The task is to find, among 14 crystals that contain antimony, one with a minimum optical phonon frequency of 106.66 cm⁻¹ ± 2.00 cm⁻¹. Candidates are calculated one by one with r2SCAN in the unnamed plane-wave code.

The volume per atom of each candidate is known from earlier calculations. The table lists it.

| candidate | structure | volume per atom (Å³) |
|---|---|---|
| Ba2GaSbO6 | P4/mmm | 13.3 |
| NiSb2 | Pnnm | 21.1 |
| Ga3In2Sb5 | I-4m2 | 31.3 |
| AlGa5SbP5 | P3m1 | 21.6 |
| AlGa2InSb4 | Amm2 | 30.5 |
| SrCd2Sb2 | P-3m1 | 30.8 |
| Al2SbP | R3m | 24.8 |
| Ca4BiSbO | I4mm | 26.1 |
| AlGaSbP | Pmm2 | 24.5 |
| InCu2Sb | P-6m2 | 18.7 |
| Al3SbAs2 | P3m1 | 25.0 |
| Ga5SbAs4 | Imm2 | 23.9 |
| In4SbAs2P | R3m | 29.4 |
| Al2Ga2SbAs3 | Amm2 | 24.4 |

Earlier results on crystals that contain antimony give a trend. Where the volume per atom is larger, the minimum optical phonon frequency is mostly lower. The choice of candidate follows it.

The first candidate is SrCd2Sb2. Its minimum optical phonon frequency comes out at 44.76 cm⁻¹. The result is below the target, so a crystal with a smaller volume per atom comes next. This is InCu2Sb, with 18.7 Å³. Its result is 105.66 cm⁻¹. This crystal is the one sought. No further candidates need checking.